For LaScSi2O7 (C2), the density should reach 4.596 g/cm³, give or take 0.030 g/cm³. The setting varied is the pressure, and each run uses PBEsol in GPAW. Runs are available only at the following settings: 0, 4, 8, 12 and 16 GPa.

At 0 GPa, the starting point, the result is 4.170 g/cm³. So far the result is too low. It is known that pressure raises the density, which points the search toward 4 GPa. That run gives 4.299 g/cm³. A linear estimate based on the last two runs suggests 13.2 GPa. Since 12 GPa is the nearest setting available, that is where the next run goes. It gives 4.589 g/cm³. That is within the tolerance, so the search ends here.